Find, with MACE-MPA-0 in MACE, the biaxial strain in the (100) plane that gives LiAuSb (P4/nmm) a mean nearest-neighbour distance of 2.790 Å within 0.003 Å. Only the settings -3, -2, -1 and 0 % are available for runs.

First, at -3 %, the result is 2.769 Å.

The current value is too low. As stretching a crystal usually moves its atoms apart, -2 % is the setting to try next. It gives 2.790 Å.

This is within the tolerance of the target, so the search ends.